We look for a crystal with an electron affinity of 3.40 eV, within 0.10 eV, among 12 films that contain aluminium. Candidates are calculated one at a time with HSE06@PBE, using GPAW 26.7.0. The structures used here come from an earlier relaxation with PBE. Earlier calculations give the band gap of each candidate, as listed below.

| candidate | crystal structure | film | band gap (eV) |
|---|---|---|---|
| YAlGaN3(100) | P2_1 | 5.1 Å | 2.5 |
| KAlF4(100) | I-4m2 | 7.3 Å | 8.6 |
| AlGaIn2N4(11-20) | P3m1 | 5.1 Å | 1.5 |
| AlGaTlP3(010) | Imm2 | 4.0 Å | 2.1 |
| Al3B2P5(100) | Imm2 | 7.2 Å | 1.7 |
| Al5GaAs6(10-10) | P31m | 12.1 Å | 2.0 |
| Al2InN3(11-20) | P3m1 | 8.1 Å | 2.1 |
| GaAlN2(11-20) | P3m1 | 7.9 Å | 3.3 |
| Al3As2P(010) | Imm2 | 12.0 Å | 1.8 |
| Al4As3P(010) | Cm | 6.0 Å | 1.0 |
| Al3Sb2As(11-20) | P3m1 | 4.3 Å | 2.2 |
| Al4GaAs2P3(100) | Imm2 | 5.9 Å | 1.1 |

In earlier results for films that contain aluminium, the band gap and the electron affinity mostly move in opposite directions, so that a larger band gap tends to mean a smaller electron affinity. The candidates are picked with this in mind. Starting with KAlF4(100), the calculated electron affinity is 2.35 eV. That is too low. A candidate with a smaller band gap is needed, so GaAlN2(11-20) (3.3 eV) comes next and gives 3.29 eV. A straight line through the last two results puts the target at a band gap of about 2.7 eV. Of the candidates left, YAlGaN3(100) comes nearest, at 2.5 eV, and it gives 1.71 eV. Against expectation, YAlGaN3(100) lies further from the target. The band gap alone does not decide the outcome, so the search goes on. Since the value is too low, the next choice is Al4As3P(010), with a smaller band gap of 1.0 eV. The result is 4.84 eV. From the last two results, a straight line reaches the target at a band gap of roughly 1.7 eV. The remaining candidate closest to this is Al3B2P5(100), at 1.7 eV, and it gives 4.29 eV. A linear estimate puts the target at a band gap of about 2.8 eV. Of the remaining crystals, Al3Sb2As(11-20) comes closest with 2.2 eV, and its calculation gives 3.41 eV. This is the crystal the search was looking for.